At which thickness of a film with (100) faces does the surface energy of CoP (Pnma) reach 2.111 J/m², within 0.008 J/m²? I answer this with r2SCAN calculations in VASP. Only the following settings can be used for a run: 5, 7.5, 10 and 12.5 Å.

The run at 10 Å comes first and gives 2.142 J/m².
The value is above the target. With a single run I cannot tell which direction lowers it, so I try 5 Å next and get 2.282 J/m².
That moved away from the target. I turn around and try 12.5 Å, which gives 2.116 J/m².
This result is close enough to the target of 2.111 J/m², and I end the search after three runs.

Below is the full list of runs described above, from first to last.

| thickness (Å) | surface energy (J/m²) |
|---|---|
| 10 | 2.142 |
| 5 | 2.282 |
| 12.5 | 2.116 |